## The work function of films with (10-10) faces: a screening study

The task is to find, among 16 films with (10-10) faces, one with a work function of 4.441 eV, within 0.100 eV. Candidates are calculated one after another with r2SCAN in VASP 6.6.1.

For each candidate, the mean nearest-neighbour distance is available from earlier calculations:

| candidate | crystal structure | film | mean nearest-neighbour distance (Å) |
|---|---|---|---|
| SrAg4Sb2(10-10) | R-3m | 4.1 Å | 2.806 |
| NbW2(10-10) | CdI2 type | 7.8 Å | 2.603 |
| ZrTi2N3(10-10) | P-3m1 | 5.3 Å | 1.953 |
| VMoN2(10-10) | P-3m1 | 9.6 Å | 2.033 |
| BaMg2(10-10) | P6_3/mmc | 17.0 Å | 3.339 |
| Sc2Al(10-10) | P6_3/mmc | 12.6 Å | 2.881 |
| CaAs(10-10) | P-62m | 11.3 Å | 2.797 |
| YGaPt(10-10) | P-62m | 18.9 Å | 2.739 |
| Ir(10-10) | hcp | 14.1 Å | 2.678 |
| AlP(10-10) | NiAs type | 18.6 Å | 2.490 |
| RhPb(10-10) | P6/mmm | 11.4 Å | 2.747 |
| ScAgGe(10-10) | P-62m | 7.9 Å | 2.680 |
| CoCuSn2(10-10) | P-3m1 | 6.9 Å | 2.496 |
| Pt2Si(10-10) | P-62m | 5.6 Å | 2.370 |
| LaInPt(10-10) | P-62m | 6.6 Å | 2.875 |
| Al5Mo(10-10) | P6_322 | 8.5 Å | 2.659 |

We can use a trend from earlier results for films with (10-10) faces: those with a larger mean nearest-neighbour distance mostly show a smaller work function.

1. YGaPt(10-10) is the first candidate. Its result is 3.298 eV.
2. Because the last result is too low, the next choice is Pt2Si(10-10), a crystal with a smaller mean nearest-neighbour distance (2.370 Å). It gives 5.217 eV.
3. We next take CoCuSn2(10-10), whose mean nearest-neighbour distance of 2.496 Å is closest to the linear estimate of 2.519 Å from the last two results. It gives 4.381 eV.

The result is within the tolerance, so this is the crystal we were looking for.